## A scan over the share of O replaced by Se to reach a wanted lattice parameter b for CaGe2O5 (P-1)

Our aim is a lattice parameter b of 5.567 Å for CaGe2O5 (P-1), within 0.010 Å. The setting to vary is the share of O replaced by Se, and each run is a MACE-MPA-0+D3(BJ) calculation in MACE. Runs can be done at 0, 3.33, 5 and 10 %, but not at any setting in between or beyond.

At 10 %, the first result is 5.838 Å.

The value from the first run, taken at one end of the settings, is too high. Settings on one side are all that is left to try. Next comes 5 %, giving 5.643 Å.

Drawing a straight line through the last two points puts the target near 3.1 %, so we run at 3.33 %, the closest setting available, and get 5.612 Å.

From a straight line through the two latest results, the target should be reached at about 0.9 %. Running at 0 %, the nearest option, gives 5.563 Å.

That falls close enough to 5.567 Å, and the search is done.